The task: find, among 10 crystals that contain lithium, a crystal whose density comes within 0.100 g/cm³ of 3.363 g/cm³. SIESTA 5.4.2 computes one candidate after the other with PBE. The following table gives the known mean atomic mass of each candidate.

```
candidate,structure,mean atomic mass (u)
Li2InPb,Heusler,83.97
Li3InB,Pm-3m,29.29
Li2MgC2O6,R-3,14.38
LiCuO4,Amm2,22.41
LiFeCl4,Cmmm,34.10
LiGaO2,R-3m,27.17
LiAgSn2,P-3m1,88.06
LiScAg2Cl6,Fm-3m,48.03
NaLiTaO2,P3m1,48.58
CsLiMoO4,Cm,42.83
```

In earlier results for crystals that contain lithium, candidates whose mean atomic mass is higher mostly have a density that is higher. This guides which one the search tries. The search starts with LiFeCl4. Its density is 2.554 g/cm³. Too low. We turn to LiScAg2Cl6, whose mean atomic mass is higher at 48.03 u, and obtain 3.361 g/cm³. This is the crystal the search is after, found after two runs.